### The biaxial strain in the (11-20) plane that gives Li2TaSbO6 (R3) a chosen volume per atom

At which biaxial strain in the (11-20) plane does the volume per atom of Li2TaSbO6 (R3) reach 10.25 Å³? A deviation of 0.03 Å³ is allowed. The runs use PBEsol in VASP 6.6.1. The settings at which a calculation may be performed are restricted to -1.2, 0, +1.2 and +2.4 %.

The first result is 10.80 Å³. It comes from the run at +2.4 %. So far the result was too high. It is known that stretching a crystal usually gives it more volume. That pointed to +1.2 % as the next setting. The run gave 10.62 Å³.

A linear estimate from the last two runs points to about -1.3 %. The run at -1.2 % is the nearest possible. Its value is 10.26 Å³. The target is met within the tolerance. That ends the search after three runs.